The minimum direct gap of crystals of space group R3: finding a match to a target

One at a time, 13 crystals of space group R3 are calculated with HSE06@PBE in GPAW until one has a minimum direct gap of 2.3 eV, within 0.2 eV. Before these calculations, all structures had been relaxed with r2SCAN.

Known values of mean atomic mass for the candidates:

| candidate | mean atomic mass (u) |
|---|---|
| LuYAl2O6 | 41 |
| Si5Ge7 | 54 |
| Na2TaNbSe6 | 79 |
| HfZn2SnO6 | 52 |
| Ge7Te6Se | 97 |
| Na2TaNbO6 | 42 |
| Zn2SiSnO6 | 37 |
| Cd2SiGeO6 | 42 |
| Ag3SI | 97 |
| AlGa3O6 | 33 |
| MgHfZnSnO6 | 48 |
| Mg2SiGeO6 | 25 |
| Zr3Sn3N8 | 53 |

Among crystals of space group R3, a higher mean atomic mass mostly goes with lower values of minimum direct gap, according to earlier results. The search uses this.

First comes Si5Ge7, which gives 0.9 eV.

That is too low, so a crystal with a lower mean atomic mass comes next: Zn2SiSnO6, with 37 u. It gives 4.0 eV.

By a straight line through the last two points, the target lies at a mean atomic mass near 46 u. The closest candidate left, MgHfZnSnO6 at 48 u, yields 5.1 eV.

MgHfZnSnO6 does not follow the rule of thumb: its result is further from the target. Other factors besides the mean atomic mass play a part, and the search continues. As the result lay above the target, Zr3Sn3N8 was taken next for its higher mean atomic mass of 53 u, and it gave 2.2 eV.

This is the crystal that was looked for, and the search ends.